You want to know what biaxial strain in the (0001) plane brings the strain normal to the plane of Ca5As3H (P6_3/mcm) to 0.68 %, give or take 0.10 %. I find out with PBEsol in GPAW 26.7.0. I can run the calculations at -2, -1, +1 and +2 % and at no other settings.

I start at -2 % and get 1.37 %. At this point the result is too high, and a crystal that is stretched in a plane usually gets thinner across it. That points to -1 %, and the run there gives 0.66 %. That meets the target: at -1 % the value is 0.66 %, after two runs in all. By interpolation between the runs, the value would be exactly 0.68 % at about -1.03 %.